The thickness of a hydrogen-capped film with (110) faces is varied until the band gap of SiC (zinc blende), calculated with PBEsol in Quantum ESPRESSO 7.5, lies within 0.040 eV of 1.882 eV. Calculations are available only at 6.2, 9.2, 12.3 and 15.4 Å.

A first run at 6.2 Å yields 2.342 eV. At the first setting, which lies at one end of those available, the value is too high. It follows that the next candidate is 9.2 Å. This run gives 1.908 eV. This is within the tolerance, so the search ends after two runs.